Target for this search: a minimum direct gap of 2.4 eV, within 0.2 eV, among 11 crystals of three elements. Candidates are calculated in turn with HSE06@PBE in GPAW. These results rest on structures relaxed earlier with r2SCAN+D3(BJ).

For all candidates the mean atomic mass is known in advance, as the table shows.

| candidate | structure | mean atomic mass (u) |
|---|---|---|
| Mo3TeSe5 | Cm | 90 |
| SbSCl | Pnma | 63 |
| CdH2O2 | P-3m1 | 29 |
| GaIn3S4 | Pm | 68 |
| AlGaTe2 | P3m1 | 88 |
| AlB5N6 | P-62m | 14 |
| Al4PN3 | P-6m2 | 23 |
| W4Se3S5 | Pm | 94 |
| AlHO2 | Cmc2_1 | 15 |
| YSbI6 | R3 | 122 |
| AsPO4 | Pnma | 28 |

For crystals of three elements, earlier results indicate that minimum direct gap mostly falls where mean atomic mass is higher. The search uses this to pick candidates.

1. For the first candidate, AlB5N6, the minimum direct gap comes out at 5.3 eV.
2. Since the result is above the target, GaIn3S4 is chosen next for its higher mean atomic mass of 68 u. Its result is 1.7 eV.
3. Joining the last two results by a straight line gives a mean atomic mass of about 58 u. SbSCl, with 63 u, is nearest among those left and yields 2.5 eV.

This crystal is the one that was looked for, and the search ends here.